At which pressure does the density of MnNi (CsCl type) come to 7.78 g/cm³, within 0.03 g/cm³? The question was answered with r2SCAN calculations carried out in VASP 6.6.1. Runs are available at 0, 4, 8 and 16 GPa and at no other settings, which means the setting in question can only be one of these.

A first calculation at 8 GPa yields 7.95 g/cm³. It is known that pressure raises the density. With the current value too high, this pointed the search toward 4 GPa, and the run there gave 7.77 g/cm³. This lies within the tolerance, so the search ends here after two runs.